Finding the shear strain between [001] and [010] that sets the mean nearest-neighbour distance of GaAl3As4 (Cm)

This search looks for the shear strain between [001] and [010] at which GaAl3As4 (Cm) has a mean nearest-neighbour distance of 2.450 Å, within 0.001 Å. Each run uses r2SCAN in VASP. Runs are available only at 0, +1.5, +3 and +4.5 %.

At 0 %, the first run gives 2.454 Å.
The starting setting was the most extreme one available. Its value exceeded the target. Settings on the far side do not exist, so the search moved the other way. With +1.5 %, the value is 2.450 Å.
This value lies close enough to the target of 2.450 Å. The search is complete.